Using Quantum ESPRESSO 7.5 with PBEsol, we search for the strain along [0001] under uniaxial stress at which InAlN2 (P3m1) reaches a volume per atom of 12.960 Å³, within 0.009 Å³. Calculations are available only at the following settings: -1.5, -0.75, 0, +0.75 and +1.5 %.

The first run, at −0.75 %, gives 12.817 Å³. The value so far is too low. Since stretching a crystal usually gives it more volume, the next setting should lie on the side this indicates, so we try +0.75 %. It gives 12.910 Å³. From a straight line through the two most recent results, the target lies at about +1.56 %. So the next run is at +1.5 %, the nearest available setting. It gives 12.959 Å³. The result lies within the tolerance, so no further runs are needed.